The aim is to find, among 11 crystals that contain aluminium, a crystal whose formation energy equals -0.35 eV/atom to within 0.05 eV/atom. Candidates are evaluated successively by PBE calculations with CP2K 2026.2. The following table gives the mean nearest-neighbour distance of the candidates, taken from previous calculations.

<table>
<tr><th>candidate</th><th>structure</th><th>mean nearest-neighbour distance (Å)</th></tr>
<tr><td>AlPb2BiO6</td><td>Fm-3m</td><td>2.1423</td></tr>
<tr><td>CsAlS2</td><td>Fd-3m</td><td>2.7149</td></tr>
<tr><td>VAlCoCu</td><td>P4mm</td><td>2.4923</td></tr>
<tr><td>Al3Sb2P</td><td>I4/mmm</td><td>2.6067</td></tr>
<tr><td>Al2SbP</td><td>P3m1</td><td>2.4732</td></tr>
<tr><td>Mo2AlC</td><td>P6_3/mmc</td><td>2.2854</td></tr>
<tr><td>AlGa4N5</td><td>I-4m2</td><td>1.9555</td></tr>
<tr><td>LiAl</td><td>WC type</td><td>2.8423</td></tr>
<tr><td>AlGaIn2N4</td><td>P3m1</td><td>2.0146</td></tr>
<tr><td>Al4Cu</td><td>I4/mmm</td><td>2.7103</td></tr>
<tr><td>LuScAlGaO6</td><td>Cm</td><td>1.9357</td></tr>
</table>

As earlier results for crystals that contain aluminium show, candidates whose mean nearest-neighbour distance is larger usually have a formation energy that is higher as well. The search is steered by this trend.

For the first candidate, AlGa4N5, the calculation yields -0.67 eV/atom. The value lies below the target. The next candidate, AlPb2BiO6, has a larger mean nearest-neighbour distance of 2.1423 Å and gives -1.35 eV/atom. Contrary to the rule of thumb, AlPb2BiO6 moved the result away from the target. Evidently the mean nearest-neighbour distance does not account for everything, and the search goes on. With the result too low, VAlCoCu is selected for its larger mean nearest-neighbour distance (2.4923 Å). Its calculated value is -0.21 eV/atom. A straight line through the last two results places the target at a mean nearest-neighbour distance of about 2.4493 Å. Among the remaining candidates, Al2SbP (2.4732 Å) comes closest and gives -0.33 eV/atom. Its result meets the target of -0.35 eV/atom, so this is the crystal that was looked for.